**Tuning the strain normal to the plane of MoTeS (P3m1) by biaxial strain in the (0001) plane**

At which biaxial strain in the (0001) plane does the strain normal to the plane of MoTeS (P3m1) come to 1.180 %, within 0.100 %? We answer this with calculations using rVV10 in Quantum ESPRESSO 7.5. The setup permits runs at -2, -1, +1 and +2 %. No intermediate or further settings enter the calculation.

The first run, at +1 %, gives -0.466 %.
So far the value is too low. We know that a crystal that is stretched in a plane usually gets thinner across it. The next run therefore uses -1 % and returns 0.563 %.
A straight line through the two latest runs points to about -2.2 %. The closest available setting, -2 %, returns 1.155 %.
The result meets the target of 1.180 % within the tolerance, so the search stops here.